Problem: find the strain along [100] under uniaxial stress for which the minimum direct gap of TiO2 (Pnma) is 3.167 eV, within 0.010 eV. Method: calculations with PBEsol, carried out in GPAW. Runs are possible at 0, +0.5, +1 and +1.5 % and at no other setting.

We start at 0 %. The result is 3.323 eV.

Next comes +1 %, which gives 3.208 eV. It is chosen because the first run, made at the extreme setting, gave a value that was too high, so only settings on the opposite side are left to try.

A straight line through the last two runs reaches the target at about +1.36 %. The nearest available setting is +1.5 %, which gives 3.136 eV.

The search ends without a match. The results for +1 % and +1.5 %, which sit next to each other among the available settings, lie on either side of 3.167 eV, and neither is within the tolerance. The best of them is +1.5 % with 3.136 eV. A straight line between them meets the target near +1.28 %.